Matching a target minimum direct gap within crystals of space group R-3m

To find a minimum direct gap of 1.161 eV within 0.100 eV among 11 crystals of space group R-3m, candidates are calculated one at a time with PBE in SIESTA. The structures had been relaxed with PBEsol before these calculations. The known mean atomic mass of the candidates is as follows:

```
candidate  mean atomic mass (u)
HfTi3O8                      38
Zr3SiO8                      36
HfSnO4                       60
Cs4PdPt                     139
ScSb5O12                     47
LaSb5O12                     52
Y4InN5                       54
K4PdPt                       76
K4ZnP2                       41
Mn2TeSe                      79
Pb5Se2S3                    129
```

The choice uses the trend found earlier for crystals of space group R-3m: a higher mean atomic mass mostly comes with a smaller minimum direct gap.

The first candidate, Pb5Se2S3, gives 0.334 eV. This is too low, so a crystal with a lower mean atomic mass follows: Mn2TeSe (79 u), which gives 0.518 eV. The value falls short of the target, so Y4InN5, with a lower mean atomic mass of 54 u, comes next and gives 1.166 eV. It is thus the crystal sought, identified after three runs.